The question is which of 11 crystals of space group C2/c has a longitudinal speed of sound of 3.5 km/s, within 0.2 km/s. I calculate the longitudinal speed of sound with SevenNet-0 in SevenNet, one candidate at a time.

I collected the mean nearest-neighbour distance of the candidates from earlier calculations in the following table.

\begin{tabular}{lr}
\hline
candidate & mean nearest-neighbour distance (Å) \\
\hline
LaNbSe4 & 2.58 \\
Fe4B3 & 1.98 \\
Pd4B3 & 2.09 \\
SrZnSi2O6 & 1.76 \\
Li6Hf2S7 & 2.48 \\
FeTeO4F & 1.89 \\
Co4B3 & 1.99 \\
TiVO4 & 1.93 \\
Na3ICl2 & 2.88 \\
LuScSi2O7 & 1.73 \\
CuSi2SnO6 & 1.72 \\
\hline
\end{tabular}

Earlier results for crystals of space group C2/c show that those with a larger mean nearest-neighbour distance mostly have a lower longitudinal speed of sound. This relation guides the choice among the candidates.

The first candidate is CuSi2SnO6, with a longitudinal speed of sound of 5.3 km/s. Above the target, so next comes Pd4B3, whose mean nearest-neighbour distance is larger at 2.09 Å. It gives 4.8 km/s. The value lies above the target, which points to a larger mean nearest-neighbour distance. The next candidate is Li6Hf2S7, with 2.48 Å, and it yields 4.6 km/s. Since the result is above the target, I picked a crystal with a larger mean nearest-neighbour distance: Na3ICl2, at 2.88 Å. It gives 3.4 km/s. This is the crystal I was looking for, so the search ends here.